Setting the minimum direct gap of K2TaNbO6 (P4mm) by biaxial strain in the (001) plane

The target is a minimum direct gap of 2.23 eV for K2TaNbO6 (P4mm), within 0.01 eV. I varied the biaxial strain in the (001) plane and calculated each setting with PBE in VASP 6.6.1. The settings available to me are -1.6, -0.8, 0, +0.8 and +1.6 %, and nothing in between.

I started at 0 %. That gives 2.40 eV. That lies above the target. A second run at +0.8 % was needed to find the direction. It gives 2.33 eV.

A linear estimate through the last two runs points to about +1.94 %. +1.6 % is the nearest setting available, and it gives 2.23 eV. That is close enough to the target of 2.23 eV, and I stopped there.